The hunt through films with (11-20) faces for a given electron affinity

Among 12 films with (11-20) faces, we look for one whose electron affinity is 3.514 eV, give or take 0.040 eV, using PBE+D4 in CP2K to calculate one candidate after another. The structures themselves come from an earlier relaxation with PBEsol. Earlier calculations supply one number per candidate, the band gap:

| candidate | crystal structure | film | band gap (eV) |
|---|---|---|---|
| GaAs(11-20) | wurtzite | 8.0 Å | 1.436 |
| InCuO2(11-20) | P6_3/mmc | 8.3 Å | 0.152 |
| Ga2InSb2As(11-20) | P3m1 | 8.6 Å | 0.752 |
| Ga2AsP(11-20) | P3m1 | 3.9 Å | 1.894 |
| AlBiO3(11-20) | R3c | 10.7 Å | 2.155 |
| GaAlN2(11-20) | P3m1 | 7.9 Å | 2.190 |
| GaIn4As5(11-20) | R3m | 8.5 Å | 0.956 |
| Al3Ga2SbAs4(11-20) | R3m | 8.1 Å | 0.902 |
| LiAgF2(11-20) | P6_3/mmc | 5.9 Å | 1.969 |
| AlGaPN(11-20) | P3m1 | 3.5 Å | 2.506 |
| CsRbH2(11-20) | R-3m | 4.3 Å | 2.333 |
| CdZnS2(11-20) | P3m1 | 3.9 Å | 2.756 |

Among films with (11-20) faces, a larger band gap has mostly gone with a smaller electron affinity in earlier results, and the search uses this to pick candidates.

Calculated first, AlGaPN(11-20) yields an electron affinity of 3.209 eV.

That is too low, so the next candidate should have a smaller band gap: GaAlN2(11-20), at 2.190 eV. It gives 3.502 eV.

That is close enough to the target to end the search, after two runs, with this crystal.